Which of 10 crystals of four elements has a band gap of 4.38 eV, to within 0.20 eV? I answer it with PBE0@PBE in GPAW, one candidate after another. The structures come from an earlier relaxation with PBE, not with the method used here. For each candidate, the mean atomic mass is already known. The table gives it.

| candidate | mean atomic mass (u) |
|---|---|
| MgCdW2O8 (P2) | 52.70 |
| Zn2Pb4Te5Se (Pm) | 139.71 |
| Cs2SnH6O6 (R-3) | 32.44 |
| CsAuC2N2 (R-3) | 63.65 |
| BaHf2PbO6 (Amm2) | 79.75 |
| Zn2Cd2SeS3 (Fmm2) | 66.34 |
| AlGaAg2Se4 (I-42m) | 78.54 |
| LaTa2AlSe8 (C2) | 96.63 |
| Mg2ZrGeO6 (R3) | 30.85 |
| ZnPbSeS (Pmm2) | 95.90 |

Among crystals of four elements, a higher mean atomic mass mostly goes with a smaller band gap, according to earlier results. That guides which candidate I try.

1. First comes MgCdW2O8. Its band gap is 5.53 eV.
2. Too high, so I move to a higher mean atomic mass. Zn2Cd2SeS3 has 66.34 u and comes out at 2.78 eV.
3. From the last two results, a straight line gives about 58.40 u for the mean atomic mass. I take CsAuC2N2 (63.65 u), the nearest candidate left, and get 5.50 eV.

The search stops here. Going by the results and the rule that guides the search, the crystal we want has a mean atomic mass from 63.65 u to 66.34 u. No remaining candidate falls there, and the nearest value I find is 5.50 eV, for CsAuC2N2.